Determination of the biaxial strain in the (0001) plane at which Zr3Hf (P6_3/mmc) attains a target volume per atom

The question addressed was at which biaxial strain in the (0001) plane the volume per atom of Zr3Hf (P6_3/mmc) attains 22.004 Å³, within 0.040 Å³. It was answered by PBEsol calculations performed with VASP. No runs can be carried out except at -1.6, -0.8, 0, +0.8 and +1.6 %.

At 0 %, a value of 22.245 Å³ was obtained in the first run.

So far the result is too high. It is known that stretching a crystal usually gives it more volume. Accordingly, -0.8 % is chosen as the next setting, and 22.030 Å³ is obtained.

The target of 22.004 Å³ is thus met within the tolerance, and the search is ended after two runs.